Which strain along [11-20] under uniaxial stress gives TaSi5SnC5 (P3) a mean nearest-neighbour distance of 1.9908 Å? A deviation of up to 0.0007 Å is accepted. The mean nearest-neighbour distance is calculated with PBE in VASP 6.6.1. Only -3, -1.5, 0, +1.5 and +3 % are open to calculation.

The first setting tried is 0 %. It yields 1.9964 Å. The result is too high, and stretching a crystal usually moves its atoms apart. So −1.5 % is the next setting. It yields 1.9909 Å. This meets the target, 1.9908 Å, within the tolerance. The search took two runs.